Selecting from crystals that contain silicon by estimated Vickers hardness

Calculations with PET-OMat-S in UPET were made, one candidate at a time, to find which of 11 crystals that contain silicon reached an estimated Vickers hardness of 7.0 GPa, within 0.2 GPa. The table below lists the volume per atom of the candidates, as obtained in earlier calculations.

| candidate | volume per atom (Å³) |
|---|---|
| SiGe4Sn3 (P-43m) | 27.8 |
| Si3GeSnC3 (P3m1) | 14.2 |
| Si9Ge (I-4) | 20.7 |
| Si2Ge3Sn3 (Fmm2) | 27.4 |
| Si7Sn (Amm2) | 22.1 |
| Si9GeSn2 (Cm) | 22.9 |
| SiSn2 (P3m1) | 30.8 |
| Si5Ge4Sn3 (P31m) | 25.3 |
| Si5SnC6 (Cm) | 11.3 |
| SiGe (P6_3mc) | 22.0 |
| Si3Ge3Sn2 (Pm) | 25.4 |

For crystals that contain silicon, a larger volume per atom had mostly coincided with a lower estimated Vickers hardness in earlier results, so candidates were selected with this in mind.

First, SiSn2 was calculated, with a result of 4.0 GPa.

The value fell short of the target, and Si2Ge3Sn3, whose volume per atom of 27.4 Å³ was smaller, was calculated next. It gave 5.1 GPa.

The last two results, joined by a straight line, pointed to a volume per atom of about 21.5 Å³. The nearest remaining candidate, SiGe with 22.0 Å³, gave 8.1 GPa.

A straight line through the last two results placed the target at a volume per atom of about 24.0 Å³. Of the remaining candidates, Si9GeSn2 came nearest, with 22.9 Å³, and gave 7.0 GPa.

This crystal therefore matched the target of 7.0 GPa, and the search was complete after four runs.